At which biaxial strain in the (0001) plane does the minimum direct gap of W4Se5S3 (P3m1) reach 1.381 eV, within 0.030 eV? This was determined by optB86b-vdW calculations in VASP 6.6.1. The crystal structures used here had previously been relaxed with PBE+D3(BJ). The setting may take the values -2, -1, 0, +1 and +2 % and no others.

A first calculation at 0 % gives a value of 1.081 eV.

As the value falls short of the target and the direction is not yet known, the next run is placed at -1 %. It gives 1.228 eV.

Fitting a straight line to the two most recent points suggests about -2.0 %. The closest setting that can be used is -2 %, where the result is 1.388 eV.

At -2 %, the result of 1.388 eV is close enough to 1.381 eV, and the search is complete.